Search over 9 crystals that contain potassium for an effective electron mass of 0.34 mₑ, to within 0.02 mₑ. Calculations: rSCAN in GPAW, one crystal at a time. Structures were relaxed beforehand with r2SCAN. From previous calculations, the band gap of each candidate is as follows.

```
candidate	band gap (eV)
K2CdCl4 (I4/mmm)	3.89
CsKF2 (P4/mmm)	5.68
KF (rock salt)	6.86
KSnAs (P6_3mc)	0.63
CsKGe2I6 (R3m)	1.18
KSnSb (P6_3mc)	0.50
KGeI3 (R3m)	1.27
CsK3F4 (Pm-3m)	5.70
Cs3KF4 (Pm-3m)	5.83
```

In earlier results for crystals that contain potassium, a larger effective electron mass was mostly found together with a larger band gap. This steers the choice.

1. Started with CsK3F4. Its effective electron mass comes out at 0.52 mₑ.
2. Result above target. Next candidate KGeI3, whose band gap of 1.27 eV is smaller. It gives 0.41 mₑ.
3. Going to a smaller band gap because the value is too high: KSnSb, band gap 0.50 eV, result 0.10 mₑ.
4. Linear estimate from the last two results: target near a band gap of 1.10 eV. Closest remaining candidate is CsKGe2I6 (1.18 eV). Result: 0.33 mₑ.

This is the crystal sought (target 0.34 mₑ). Search stopped after four runs.